The goal is a mean nearest-neighbour distance of 3.017 Å for Y2Ge2Te5 (P-3m1), within 0.002 Å. The setting varied is the biaxial strain in the (0001) plane. Calculations use rVV10 in the unnamed code. Calculations are restricted to the settings -1.5, -0.75, 0, +0.75 and +1.5 %.

At 0 %, the first run gives 3.032 Å.

The value so far is too high. Since stretching a crystal usually moves its atoms apart, the next setting is taken from the side this points to. That setting is -1.5 %. It gives 3.016 Å. The target of 3.017 Å is reached within the tolerance. The search stops after two runs.